**Screening of crystals of space group P6_3/mmc that contain oxygen by band gap**

Among 10 crystals of space group P6_3/mmc that contain oxygen, a crystal with a band gap of 2.36 eV, to within 0.20 eV, was sought. Candidates were calculated one after another with LAK, using VASP. Before these calculations, the structures were relaxed with r2SCAN. The candidates are listed below together with their mean atomic mass, which was known in advance.

| candidate | mean atomic mass (u) |
|---|---|
| SiO2 | 20 |
| GaCuO2 | 41 |
| BaCoO3 | 49 |
| GaInO3 | 47 |
| TlCuO2 | 75 |
| CuScO2 | 35 |
| AlCuO2 | 31 |
| Zn4AlInO7 | 40 |
| ScGaO3 | 33 |
| GeO2 | 35 |

Earlier results for crystals of space group P6_3/mmc that contain oxygen showed that those with a higher mean atomic mass mostly had a smaller band gap, and this guided the choice of candidates. The first calculation, for BaCoO3, yielded 0.00 eV. To raise the result, a candidate with a lower mean atomic mass was selected, namely AlCuO2 (31 u). It gave 2.40 eV. This result identified the crystal that had been sought, after two runs.